The density of states near the Fermi level of RuMo (WC type) as a function of biaxial strain in the (0001) plane

The aim here is to find the biaxial strain in the (0001) plane at which the density of states near the Fermi level of RuMo (WC type) reaches 0.775 states/eV per atom, within 0.006 states/eV per atom. The calculations use rev-vdW-DF2 in Quantum ESPRESSO. The calculations start from structures that had already been relaxed with PBEsol. The settings available for the runs were -3.6, -2.4, -1.2 and 0 %, and no others.

The first run, at 0 %, gives 0.894 states/eV per atom. Our first run used the outermost setting there is, and the value it gave is too high. That leaves just one side to explore, so we move on to -2.4 %, which yields 0.789 states/eV per atom.

The direction was right, the step too small. At -3.6 %, further on, the result is 0.759 states/eV per atom. The settings -3.6 % and -2.4 % are neighbours, and the target of 0.775 states/eV per atom lies between their results, yet neither result falls within the tolerance. The closer of the two is -2.4 %, with 0.789 states/eV per atom. A straight line between the two results reaches 0.775 states/eV per atom at about -3.0 %.